A crystal with a chosen elastic constant C33 among crystals that contain cadmium

Using PET-OMat-S+D3(BJ) in UPET, we calculate the elastic constant C33 of 13 crystals that contain cadmium one after another until one reaches 117.2 GPa within 2.0 GPa. Earlier calculations provide the volume per atom for every candidate, as the following table shows.

```
candidate	structure	volume per atom (Å³)
ZnCdSe2	R3m	25.594
CdHgCl4	P-4m2	26.279
Cd2HgS3	P3m1	25.439
Ga2CdPbAs4	I-42m	26.222
BaCd2AsP	P4mm	29.471
CdHgTeS	P3m1	30.045
Cd4TeS3	P-4m2	27.372
Zn3CdSeS3	R3m	21.578
HgCdSe2	P3m1	29.152
Cd5TeSe2S2	R3m	28.376
Cd6SeS5	P-62m	20.795
Zn3Cd2SeS4	R3m	22.318
MgCdPb2P4	I-4	26.380
```

In earlier results for crystals that contain cadmium, the elastic constant C33 is mostly lower where the volume per atom is larger. This guides which candidate we examine next. Starting with HgCdSe2, we find an elastic constant C33 of 80.3 GPa. Being below the target, this points to a crystal with a smaller volume per atom, and Cd2HgS3, at 25.439 Å³, yields 90.3 GPa. Since the result is too low, the next candidate has a smaller volume per atom. For Zn3Cd2SeS4 (22.318 Å³), we obtain 118.9 GPa. The result identifies this crystal as the one sought.